We searched for the strain along [001] under uniaxial stress that brought the mean nearest-neighbour distance of YCoCuP2 (I-4m2) to 2.3842 Å, within 0.0004 Å, using LDA calculations in SIESTA 5.4.2. Calculations were possible only at -4.5, -3, -1.5 and 0 %, so the search was restricted to these settings.

A first run was made at 0 %. It gave 2.3863 Å.

So far the value had been too high. It is established that stretching a crystal usually moves its atoms apart, so −1.5 % was chosen for the next run, and it gave 2.3842 Å. This was close enough to the target, and we stopped the search at that point.